Crystals that contain cadmium screened for a target effective electron mass

Calculations with PBE (FLEUR MaX-R8.1) were run on one candidate after the other to find which of 10 crystals that contain cadmium has an effective electron mass of 0.379 mₑ, with a tolerance of 0.009 mₑ. All crystal structures were relaxed beforehand with r2SCAN. From earlier calculations, the minimum direct gap is already known for every candidate. These values are collected below.

| candidate | structure | minimum direct gap (eV) |
|---|---|---|
| ZnIn4CdO8 | F-43m | 1.20 |
| CsCdBr3 | cubic perovskite | 1.14 |
| GaCdS2Cl | P2/m | 0.77 |
| ScCdS2Cl | P2/m | 1.21 |
| CdTe | zinc blende | 0.66 |
| CdPbSe2 | P-4m2 | 1.15 |
| CdF2 | fluorite | 3.57 |
| InCdS2Cl | P2/m | 0.78 |
| AlCdS2Cl | P2/m | 1.56 |
| CsCdF3 | cubic perovskite | 4.47 |

In earlier results for crystals that contain cadmium, a larger minimum direct gap usually came with a larger effective electron mass. Candidates were selected with this in mind.

For CsCdF3, the first candidate, the result is 0.409 mₑ. As the value is above the target, CdF2 is chosen next for its smaller minimum direct gap of 3.57 eV, and it gives 0.383 mₑ. The search thus ends with this crystal, which meets the target within the tolerance.